The goal is a density of 9.38 g/cm³ for Lu4CoSn8 (Pmm2), within 0.01 g/cm³. The setting varied is the biaxial strain in the (001) plane. Calculations use PBEsol in VASP 6.6.1. Calculations are restricted to the settings -0.5, 0, +0.5 and +1 %.

At 0 %, the first run gives 9.43 g/cm³. The value so far is too high. Since stretching a crystal usually lowers its density, the next setting is taken from the side this points to. That setting is +0.5 %. It gives 9.38 g/cm³. The result matches the target of 9.38 g/cm³ within the tolerance. No further runs are needed.